Among 8 crystals of space group P-43m that contain phosphorus, we search for one with a minimum direct gap of 2.079 eV, within 0.040 eV. Candidates are calculated one at a time with HSE06 in VASP. Structural relaxation preceded these calculations and was done with PBE. Known values of the mean atomic mass for the candidates:

\begin{tabular}{lr}
\hline
candidate & mean atomic mass (u) \\
\hline
Al4As3P & 45.5 \\
Al4AsP3 & 34.5 \\
Y3BePS4 & 48.3 \\
Al4P3N & 26.9 \\
Al3InP4 & 40.0 \\
GaIn3P4 & 67.3 \\
B4P3N & 18.8 \\
Sc3BePS4 & 33.7 \\
\hline
\end{tabular}

Among crystals of space group P-43m that contain phosphorus, a higher mean atomic mass has mostly gone with a larger minimum direct gap in earlier results. The search uses this as a guide.

We start with B4P3N, which gives 1.393 eV.

This is too low, so a crystal with a higher mean atomic mass is next: Al4As3P, at 45.5 u. It gives 2.052 eV.

With the target of 2.079 eV met within tolerance, this crystal ends the search. In total, two runs were made.